The aim is to find, among 10 crystals that contain silicon, one whose maximum zone-centre phonon frequency without LO shift equals 318 cm⁻¹ within 20 cm⁻¹. Candidates are calculated one at a time with PBE, using the unnamed code. For each candidate, the mean atomic mass is available in advance, as listed below.

| candidate | mean atomic mass (u) |
|---|---|
| TiSiC2 (Cm) | 25 |
| WSiGe (I4mm) | 95 |
| SiGe2 (fluorite) | 58 |
| ZrSi (Pnma) | 60 |
| Si5GeC4 (I-4) | 26 |
| SiO2 (P3_121) | 20 |
| Co4RuSi10 (Immm) | 41 |
| Si5GeC2 (Cm) | 30 |
| MoSi2 (P6_222) | 51 |
| Pt2Si (I4/mmm) | 139 |

Earlier results for crystals that contain silicon show that those with a higher mean atomic mass mostly have a lower maximum zone-centre phonon frequency without LO shift. This guides the choice of candidates.

TiSiC2 is calculated first and gives a maximum zone-centre phonon frequency without LO shift of 827 cm⁻¹. The value is too high. We therefore turn to ZrSi, whose mean atomic mass is higher at 60 u, and obtain 388 cm⁻¹. To lower the result, we select WSiGe, with a higher mean atomic mass of 95 u. Its value is 358 cm⁻¹. Being above the target, the result calls for a higher mean atomic mass. The next candidate, Pt2Si at 139 u, gives 319 cm⁻¹. This matches the target of 318 cm⁻¹, so the search ends with this crystal.